Adjusting thickness of a film with (0001) faces to obtain a given work function for TaSi2 (P6_422)

Aim: the thickness of a film with (0001) faces that brings the work function of TaSi2 (P6_422) to 4.212 eV, within 0.003 eV. Method: r2SCAN in GPAW. Before these calculations, I had relaxed the crystal structures with PBE. The protocol allows runs at 4.4, 6.6, 8.8 and 11 Å and at no other settings.

I start at 11 Å. The result is 4.202 eV. I began at the extreme setting of the range. That result fell short of the target, which leaves only the settings on one side. With 6.6 Å I get 4.212 eV. This is close enough to 4.212 eV, so no further run is needed.